Among 12 crystals of space group P-4m2, one with a maximum zone-centre phonon frequency without LO shift of 669.13 cm⁻¹, within 20.00 cm⁻¹, is sought. Calculations with PBE in VASP 6.6.1 are run one candidate at a time. The table below shows the volume per atom for each candidate. The values come from earlier calculations.

| candidate | volume per atom (Å³) |
|---|---|
| Ni2PCl | 15.92 |
| SiGe2Sn | 25.66 |
| Mg2PbP2 | 22.27 |
| Cu2AsF | 15.86 |
| HfSnO4 | 11.64 |
| Ga4AsP3 | 21.53 |
| ScAlN2 | 12.59 |
| Cu2PF | 14.72 |
| Cu2NF | 12.11 |
| CdZnS2 | 22.98 |
| ZrTiO4 | 10.86 |
| Hg2PbP2 | 24.22 |

For crystals of space group P-4m2, earlier results link the volume per atom and the maximum zone-centre phonon frequency without LO shift. A larger volume per atom mostly means a lower maximum zone-centre phonon frequency without LO shift. The choice of candidates follows this rule.

For Hg2PbP2, the first candidate, the calculated maximum zone-centre phonon frequency without LO shift is 180.30 cm⁻¹.

Since the value is too low, we move to a smaller volume per atom. The candidate is ZrTiO4 (10.86 Å³), which gives 652.69 cm⁻¹.

This crystal is the one we looked for. The search ends here.